The aim here is to find the biaxial strain in the (001) plane at which the minimum direct gap of Sc2Al3InN6 (Cm) equals 1.849 eV to within 0.006 eV. The calculations use PBEsol as implemented in SIESTA 5.4.2. The structures were taken from an earlier relaxation with r2SCAN. Calculations are available only at -4.5, -3, -1.5 and 0 %.

The initial run is made at -3 % and gives 1.871 eV. A value above the target after one run leaves the direction open, so the next run is placed at 0 %. The result is 1.978 eV.

Since the step took the result further from the target, the next run goes the opposite way, to -4.5 %. The result is 1.850 eV. The search ends at -4.5 % with a value of 1.850 eV, which lies within the tolerance.